Target minimum direct gap: a search over crystals of space group I-42m

Among 13 crystals of space group I-42m, which reaches a minimum direct gap of 2.3 eV to within 0.1 eV? Calculations with VASP at the HSE06 level, one crystal at a time, decide it. Below are the volumes per atom of the candidates, as found in earlier calculations.

| candidate | volume per atom (Å³) |
|---|---|
| Li2AgPSe4 | 23.3 |
| NbCu3Te4 | 27.4 |
| Mg2GaAuS4 | 21.9 |
| Cu2HgSiSe4 | 22.8 |
| Li2HgSiSe4 | 24.0 |
| LiMg2GaS4 | 21.4 |
| In4GeP2Te | 29.0 |
| GaCd2AuS4 | 23.4 |
| Li2CdSnS4 | 22.7 |
| Li3PO4 | 9.6 |
| NaAlCd2Te4 | 34.8 |
| AlCd2AgS4 | 23.4 |
| AlAgHg2S4 | 23.6 |

Earlier results for crystals of space group I-42m show that those with a larger volume per atom mostly have a smaller minimum direct gap, which guides the choice.

1. The first candidate is Li2CdSnS4, with a minimum direct gap of 3.1 eV.
2. Above the target, hence Li2HgSiSe4 next, whose volume per atom of 24.0 Å³ is larger. Result: 2.3 eV.

That matches 2.3 eV within tolerance, and this crystal is the one looked for, found after two runs.